## Picking out one of the crystals that contain yttrium by its effective electron mass

The question is which of 10 crystals that contain yttrium has an effective electron mass of 0.52 mₑ, within 0.04 mₑ. We calculate the effective electron mass with PBE in GPAW, one candidate at a time. We took the structures as relaxed with PBEsol and then ran the calculations on them.

From earlier calculations, we already know the band gap of each candidate:

| candidate | band gap (eV) |
|---|---|
| Y3ClO4 (P4/mmm) | 1.55 |
| LaYAl2O6 (R32) | 4.59 |
| YAlGa2O6 (R3) | 3.33 |
| LaYO3 (P-3m1) | 3.98 |
| Y2HfGeO7 (Cm) | 4.43 |
| YScH6O6 (P-6) | 4.27 |
| YGaN2 (P-4m2) | 0.44 |
| Y2Ti4AgAuO12 (Pm) | 1.45 |
| YInH6O6 (P-6) | 3.11 |
| YTaGe2O6 (Fm-3m) | 1.34 |

For crystals that contain yttrium, the band gap and the effective electron mass have mostly risen together in earlier results: a larger band gap, a larger effective electron mass. That tells us where to look next.

Let's begin with YTaGe2O6. Its effective electron mass is 0.29 mₑ. Too low. We go to a larger band gap and take Y3ClO4, whose band gap is 1.55 eV. That gives 0.53 mₑ. The result for Y3ClO4 is 0.53 mₑ, which meets the target after two runs altogether.